What we set out to find was the share of Ga replaced by Al that brought the density of Ga8As7P (Cm) to 3.405 g/cm³ within 0.070 g/cm³, using PBE calculations in CP2K. Only the settings 0, 25, 62.5, 75 and 100 % are admissible for the calculations.

At 75 %, the starting point, the calculation gave 3.812 g/cm³. The value was above the target, but a single point did not show the direction, so we tried 62.5 % next and got 3.993 g/cm³.

The result moved away from the target, so 100 %, on the other side, came next. It gave 3.443 g/cm³. This was close enough to 3.405 g/cm³, so no further runs were needed.